Among 11 crystals that contain molybdenum, the search looks for a formation energy of -0.2057 eV/atom, within 0.0200 eV/atom. Each candidate is calculated in turn with rev-vdW-DF2 in VASP.

Earlier calculations give the following volume per atom for the candidates.

\begin{tabular}{lr}
\hline
candidate & volume per atom (Å³) \\
\hline
MoSnS4 (Pmma) & 19.99 \\
VReMo2S8 (Imm2) & 17.51 \\
VMoTeSe3 (P3m1) & 21.36 \\
PtMoTe4 (P-6m2) & 25.49 \\
WMoTe2Se2 (Cm) & 23.06 \\
Mo4Te6SeS (Pm) & 23.88 \\
Mo2Te3S (P-3m1) & 23.34 \\
Mo3SnSe8 (Pmm2) & 21.97 \\
MoTeSe (C2/m) & 23.04 \\
TaMoTe3Se (P-3m1) & 24.80 \\
Mo3SnTe7Se (P3m1) & 25.74 \\
\hline
\end{tabular}

Among crystals that contain molybdenum, a larger volume per atom has mostly gone with a higher formation energy in earlier results, and the choice follows this.

Calculated first, TaMoTe3Se has a formation energy of -0.3455 eV/atom. That is too low, so a crystal with a larger volume per atom is next: Mo3SnTe7Se, at 25.74 Å³. It gives -0.2016 eV/atom. The match to -0.2057 eV/atom identifies this crystal as the one sought. Two runs were made in all.